# Screening crystals of space group Pmc2_1 that contain silicon for a target shear modulus

Target: a shear modulus of 79.00 GPa, within 0.70 GPa, among 9 crystals of space group Pmc2_1 that contain silicon. Each candidate is calculated separately with PET-OMat-S in UPET 0.3.1.

The table lists the formation energy of each candidate, known from previous calculations.

| candidate | formation energy (eV/atom) |
|---|---|
| Hf2SiGe | −0.705 |
| NiIrSiGe | −0.449 |
| VPt2Si3 | −0.586 |
| CoPdSi2 | −0.529 |
| SiGeSn2N4 | −0.219 |
| VPdSi2 | −0.388 |
| CoCuSiGe | −0.116 |
| NiIrSi2 | −0.585 |
| PdIrSi2 | −0.633 |

Guide for the choice: in earlier results for crystals of space group Pmc2_1 that contain silicon, those with a higher formation energy mostly have a lower shear modulus. Candidate 1 is NiIrSi2, with a shear modulus of 81.90 GPa. That's too high, so next is a crystal with a higher formation energy: CoPdSi2, at −0.529 eV/atom. It gives 79.34 GPa. This result fits, so this crystal is the answer and the search ends.